## Finding the biaxial strain in the (001) plane that gives MgSc6HfO12 (C2) a target volume per atom

Question: at which biaxial strain in the (001) plane does the volume per atom of MgSc6HfO12 (C2) come to 14.10 Å³, within 0.01 Å³? I answer it with PBE calculations in VASP 6.6.1. Runs are possible at -1.5, -1, -0.5 and 0 % only.

Starting point 0 %. Result: 14.19 Å³. The value so far is too high. Since stretching a crystal usually gives it more volume, I moved to -0.5 %, which gave 14.15 Å³. Drawing a straight line through the last two results, I expect the target at about -1.13 %. At -1 %, the nearest setting, the result is 14.10 Å³. That is within the tolerance, so I stop here.